### Workflow record: minimum direct gap of PbO (Pbcm) controlled by pressure

The aim was to find the pressure at which the minimum direct gap of PbO (Pbcm) reached 2.00 eV, within 0.02 eV. Calculations with rev-vdW-DF2 in VASP were used to answer this. Runs were possible only at the following settings: 0, 1, 2, 3 and 4 GPa.

The search began at 0 GPa, which gave 2.21 eV. A value that was too high came from the first run, which had used the setting at the end of the range. The search therefore continued with 2 GPa on the only side left, and this run gave 2.01 eV. The result lay close enough to the target of 2.00 eV, so the search stopped here.